# Tuning the band gap of Al2CoO4 (spinel) by biaxial strain in the (001) plane

This protocol describes a search for the biaxial strain in the (001) plane at which the band gap of Al2CoO4 (spinel) equals 0.784 eV within 0.004 eV. All runs use PBEsol in GPAW 26.7.0. In this protocol, the allowed settings are fixed to 0, +1.2, +2.4 and +3.6 %. Intermediate settings cannot be run.

We begin with +3.6 %, which yields 0.753 eV. We started at the edge of the range of settings, and the value obtained there falls short of the target. This leaves only one side open. The second step therefore takes +2.4 %, and the calculation returns 0.785 eV. With this, the target of 0.784 eV is met within the tolerance, and the search stops.